### Finding the biaxial strain in the (001) plane that gives TaNb3C4 (Cmmm) a chosen mean nearest-neighbour distance

For TaNb3C4 (Cmmm), I searched for the biaxial strain in the (001) plane that gives a mean nearest-neighbour distance of 2.238 Å within 0.003 Å, using calculations with PBE in VASP. I could only run the calculations at -2, -1, 0, +1 and +2 %.

At +1 %, where I began, the value came out as 2.243 Å. Because stretching a crystal usually moves its atoms apart, and my value was too high, I tried 0 % next and obtained 2.236 Å. Because this result is within the tolerance of the target, I did not need any further runs.